# Si (diamond) and biaxial strain in the (001) plane: a step-by-step search for a wanted maximum zone-centre phonon frequency without LO shift

Our question is at what biaxial strain in the (001) plane the maximum zone-centre phonon frequency without LO shift of Si (diamond) reaches 510 cm⁻¹, allowing a tolerance of 1 cm⁻¹. To answer it, we run calculations with PBE in Quantum ESPRESSO. Only -1, 0, +1 and +2 % are available as settings for the runs, and any answer must be chosen from among them.

To get started, we calculate at 0 % and obtain 503 cm⁻¹. That lies below the target, and one run alone cannot tell us the direction. A second run at +2 % gives 491 cm⁻¹. The last two runs define a straight line that crosses the target at around -1.2 %. At -1 %, the closest setting to that, the result is 511 cm⁻¹. The result lies within the tolerance, which means the search is finished. Reaching 510 cm⁻¹ took three runs.

All the runs from this walk-through are gathered in the next table, listed from first to last.

| strain (%) | max. phonon at Γ, no LO shift (cm⁻¹) |
|---|---|
| 0 | 503 |
| 2 | 491 |
| -1 | 511 |